For AlW2Mo3 (Pm), the biaxial strain in the (100) plane giving a volume per atom of 15.93 Å³, within 0.04 Å³, was sought. The runs used r2SCAN in VASP 6.6.1. Runs were available for -1, 0, +1 and +2 %, and only for these.

Starting at 0 %, the calculation returned 15.62 Å³. It is known that stretching a crystal usually gives it more volume. With the value too low, +2 % was chosen next and gave 16.01 Å³. The target was enclosed by the runs at 0 % and +2 %. The next run, at +1 %, lay between them and gave 15.81 Å³. No setting met the tolerance. The target of 15.93 Å³ lay between the results for the neighbouring settings +1 % and +2 %, but neither was close enough. The closest was +2 %, with 16.01 Å³, and a straight line between the two results reached the target at about +1.6 %.